Finding the biaxial strain in the (001) plane that gives Ta2NbVO8 (Cmm2) its target mean nearest-neighbour distance

We want the biaxial strain in the (001) plane at which the mean nearest-neighbour distance of Ta2NbVO8 (Cmm2) comes to 2.006 Å, give or take 0.001 Å, and we are finding it with SevenNet-0 in SevenNet. The available settings are -1, 0, +1 and +2 %, and nothing in between can be run.

The first run, at 0 %, gives 2.011 Å.

Our current value is too high, and stretching a crystal usually moves its atoms apart. That tells us which side to search, so the next setting was -1 %, giving 2.006 Å. This meets the target of 2.006 Å within the tolerance, and the search is finished.